The question now is which of 10 crystals of three elements has a band gap of 1.940 eV, to within 0.100 eV. I calculate the band gap with revPBE+D3(BJ) in SIESTA 5.4.2, one candidate at a time. The geometries used here come from an earlier relaxation with PBEsol, which is a different method. I already know the mean atomic mass of all candidates. Here it is:

<table>
<tr><th>candidate</th><th>mean atomic mass (u)</th></tr>
<tr><td>LaGaO3 (R-3c)</td><td>51</td></tr>
<tr><td>Li2Zn3Te4 (P-43m)</td><td>80</td></tr>
<tr><td>GaAlSb2 (R3m)</td><td>85</td></tr>
<tr><td>In5SbP4 (I-4m2)</td><td>82</td></tr>
<tr><td>Al2SbAs (P-4m2)</td><td>63</td></tr>
<tr><td>Al4Sb3As (P-43m)</td><td>69</td></tr>
<tr><td>InAlN2 (R3m)</td><td>42</td></tr>
<tr><td>Al4SbAs3 (P-43m)</td><td>57</td></tr>
<tr><td>Mg4ZnO5 (I4/mmm)</td><td>24</td></tr>
<tr><td>LiAlO2 (P4_12_12)</td><td>16</td></tr>
</table>

Among crystals of three elements, a higher mean atomic mass has mostly gone with a smaller band gap in earlier results, so I let that steer the search.

I start with Al4SbAs3, whose band gap comes out at 0.825 eV. The value falls short, so I look for a lower mean atomic mass and pick InAlN2, at 42 u. Its result is 1.017 eV. Too low, then. I move to Mg4ZnO5, whose mean atomic mass is lower at 24 u, and get 3.011 eV. This is where the search ends without a match. The rule and the results both point to a mean atomic mass between 24 u and 42 u, and no untried candidate has one there. The nearest result belongs to InAlN2, at 1.017 eV.